Target: a shear modulus of 63.0 GPa, within 4.0 GPa, among 13 crystals that contain aluminium. Each candidate is calculated with PET-OMAD-S in UPET, one after the other. Values of the mean nearest-neighbour distance, known from earlier calculations, are available for every candidate:

```
candidate           mean nearest-neighbour distance (Å)
AlIn5As6 (Cm)                                     2.560
Sc3Al2GaN6 (Cm)                                   1.949
Al2In4SbAs5 (Cm)                                  2.535
AlGaO3 (R3c)                                      1.886
Ba2SrAl3Si3H3 (R3)                                2.132
AlBO3 (R-3c)                                      1.491
YAlGaN3 (C2/m)                                    2.074
Mg5Al3 (Amm2)                                     2.976
Al2In2Sb3P (R3m)                                  2.610
HfAl3 (Cu3Au type)                                2.868
Li4Al2CdPd (R3m)                                  2.609
Al2GaIn3P6 (P1)                                   2.404
Li2AlAg (F-43m)                                   2.699
```

In crystals that contain aluminium, the shear modulus is mostly lower when the mean nearest-neighbour distance is larger, as earlier results show. The search uses this trend to pick candidates.

Calculation of Al2In2Sb3P comes first and gives 21.8 GPa. The result lies below the target. Next is Ba2SrAl3Si3H3, whose mean nearest-neighbour distance of 2.132 Å is smaller, and the calculation gives 37.5 GPa. The result is too low, so the next candidate has a smaller mean nearest-neighbour distance: AlGaO3, with 1.886 Å. It gives 120.8 GPa. Drawing a straight line through the last two results places the target near a mean nearest-neighbour distance of 2.057 Å. Next is YAlGaN3 (2.074 Å), which gives 65.4 GPa. This crystal meets the target of 63.0 GPa, found after four runs.